## Exercise: setting the density of Na4Ag4Te2SeS (I4mm) by changing the biaxial strain in the (001) plane

Here the task is to tune the biaxial strain in the (001) plane until the density of Na4Ag4Te2SeS (I4mm) is 5.334 g/cm³, within 0.010 g/cm³. The runs are done with PBEsol in VASP. The available runs cover 0, +1.2, +2.4 and +3.6 %, and no other settings.

We start at +3.6 % and get 5.271 g/cm³. At this point the result is too low, and stretching a crystal usually lowers its density. The search therefore continues with +2.4 %, which yields 5.334 g/cm³. This is within the tolerance, so the search ends here.